### Searching films that contain oxygen for a wanted ionisation energy

This entry follows a search through 14 films that contain oxygen for an ionisation energy of 5.21 eV, within 0.10 eV. Each candidate is calculated in turn with PBE, using GPAW with local orbitals. Before these calculations, all structures had been relaxed with PBEsol. Here is the band gap for each candidate, taken from earlier calculations.

```
candidate       crystal structure                    film  band gap (eV)
CaTiO3(001)                  Pnma                   8.0 Å            2.2
ZnO(001)                rock salt                   4.3 Å            0.8
In2O3(0001)                  R-3c                   7.2 Å            1.7
Si5Se2O8(001)                   –  9 Å, Se at the surface            2.6
Sc2TiSiO7(010)                 Cm                   4.3 Å            3.1
Ga2O3(10-11)                 R-3c                   4.1 Å            2.3
Hf2TiO6(010)                    –  8 Å, Ti at the surface            2.2
SiO2(001)                       –   9 Å, O at the surface            4.0
Hf2WO6(010)                     –   8 Å, W at the surface            1.5
ZrHf2O6(010)                    –  8 Å, Zr at the surface            2.0
TiO2(101)                I4_1/amd                  10.5 Å            2.4
Si5S2O8(001)                    –   9 Å, S at the surface            3.2
HfTiO4(100)                    C2                   4.8 Å            3.8
Ta2O5(110)                   Cmmm                  11.1 Å            2.2
```

The choice is guided by earlier results for films that contain oxygen, where the ionisation energy is mostly higher when the band gap is larger.

Starting with In2O3(0001), we get 6.87 eV. The result is above the target, so the next candidate should have a smaller band gap. ZnO(001), with 0.8 eV, comes out at 5.24 eV. That fits, so the search stops with this crystal.